# Search over biaxial strain in its plane for a target electron affinity of ZrTiSn2S8 (single layer)

I searched for the biaxial strain in its plane that gave ZrTiSn2S8 (single layer) an electron affinity of 5.776 eV within 0.006 eV, calculating each setting with PBEsol in Quantum ESPRESSO 7.5. Only the settings 0, +0.75, +1.5 and +3 % were available for runs, so I could not check anything in between.

I started at +1.5 %, which gave 5.844 eV.

The value was above the target, but a single run gave no direction, so I tried +3 % as well. That gave 5.884 eV.

Wrong direction. The next run, at 0 % on the other side, gave 5.772 eV.

The result was within the tolerance, which ended the search after three runs.

Between the runs, an interpolation put the exact value of 5.776 eV at around +0.083 %.